Among 13 crystals of two elements, we look for one whose density is 10.8 g/cm³, give or take 0.3 g/cm³, using revPBE+D3 in VASP 6.6.1 to calculate one candidate after another. The mean atomic masses of all candidates are known from the start:

```
candidate             mean atomic mass (u)
NiO (rock salt)                         37
TaS2 (CdI2 type)                        82
WO3 (P4/nmm)                            58
BeTe (zinc blende)                      68
InTe (rock salt)                       121
In2Au (antifluorite)                   142
SnO2 (rutile)                           50
TlBi2 (P6/mmm)                         207
HfC (rock salt)                         95
HoSe (CsCl type)                       122
BN (R3m)                                12
PtS2 (CdI2 type)                        86
Mg3Sb2 (P-3m1)                          63
```

A pattern from earlier results for crystals of two elements helps here: those whose mean atomic mass is higher mostly have a density that is higher.

For WO3, the first candidate, the result is 6.7 g/cm³. Since the result is too low, the search turns to In2Au, whose mean atomic mass is higher at 142 u. Its result is 9.8 g/cm³. The value is below the target, so the next choice is TlBi2, with a higher mean atomic mass of 207 u, and it gives 10.6 g/cm³. This is the crystal the search was looking for, found after three runs.